Among 11 crystals of two elements, one with a linear thermal expansion coefficient at 300 K of 9.11 ×10⁻⁶/K, within 1.00 ×10⁻⁶/K, is sought. Candidates are calculated one at a time with PET-OMAD-S in UPET.

The table below lists the shear modulus of every candidate, taken from earlier calculations.

| candidate | shear modulus (GPa) |
|---|---|
| Al2Pt (antifluorite) | 45 |
| CuMo3 (Cu3Au type) | 59 |
| Ta3B2 (P4/mbm) | 164 |
| HfS2 (P2_1/c) | 43 |
| ZrIr3 (Cu3Au type) | 150 |
| Li5Mg3 (Cmmm) | 12 |
| BeAu (CsCl type) | 48 |
| RhIr (P4/mmm) | 217 |
| NiP2 (Pa-3) | 84 |
| Na2Te (antifluorite) | 10 |
| YCu5 (P6/mmm) | 46 |

Since earlier results for crystals of two elements mostly pair a higher shear modulus with a smaller linear thermal expansion coefficient at 300 K, the search is steered accordingly. Starting with BeAu, the result is 17.81 ×10⁻⁶/K. Too high. Moving to a higher shear modulus, the next candidate is CuMo3 (59 GPa), which gives 8.55 ×10⁻⁶/K. This crystal is therefore the one sought, found after two runs.